**Search for a target formation energy among crystals of three elements**

I was looking for one among 15 crystals of three elements with a formation energy of −0.86 eV/atom, to within 0.10 eV/atom. Each candidate was calculated in turn in VASP using r2SCAN. Each candidate's mean atomic mass was known in advance and is given here.

```json
[
  {"candidate": "Hf2Ru3N5 (I4/mmm)", "mean atomic mass (u)": 73},
  {"candidate": "SrAsH (R3m)", "mean atomic mass (u)": 55},
  {"candidate": "TiTa4Ru5 (P4/mmm)", "mean atomic mass (u)": 128},
  {"candidate": "KTcO4 (I4_1/a)", "mean atomic mass (u)": 33},
  {"candidate": "Zr3Si3N8 (P31c)", "mean atomic mass (u)": 34},
  {"candidate": "KBiF4 (R-3m)", "mean atomic mass (u)": 54},
  {"candidate": "Zr4TiN5 (Immm)", "mean atomic mass (u)": 48},
  {"candidate": "Na4Br3Cl (Pm-3m)", "mean atomic mass (u)": 46},
  {"candidate": "Li2CuSb (Heusler)", "mean atomic mass (u)": 50},
  {"candidate": "GaIn4As5 (R3m)", "mean atomic mass (u)": 90},
  {"candidate": "Al2SiO5 (Cmcm)", "mean atomic mass (u)": 20},
  {"candidate": "BaNi4O8 (R-3m)", "mean atomic mass (u)": 38},
  {"candidate": "Al3GaSb4 (Amm2)", "mean atomic mass (u)": 80},
  {"candidate": "Nb4As3P (Cm)", "mean atomic mass (u)": 78},
  {"candidate": "Pb4Te3Se (Pmmm)", "mean atomic mass (u)": 161}
]
```

Among crystals of three elements, earlier results showed mean atomic mass and formation energy mostly rising together: a higher mean atomic mass usually meant a higher formation energy. This guided the choice.

The first candidate was Na4Br3Cl, and its formation energy came out as −1.95 eV/atom.

The result was below the target, so the next candidate needed a higher mean atomic mass. I chose Al3GaSb4 (80 u), which gave −0.25 eV/atom.

A straight line through the last two results put the target at a mean atomic mass of about 68 u. Of the crystals left, Hf2Ru3N5 came nearest (73 u), and it gave −0.52 eV/atom.

That was too high, so I took a crystal with a lower mean atomic mass next: SrAsH, with a mean atomic mass of 55 u. It gave −0.88 eV/atom.

With this crystal inside the tolerance, the search was complete after four runs.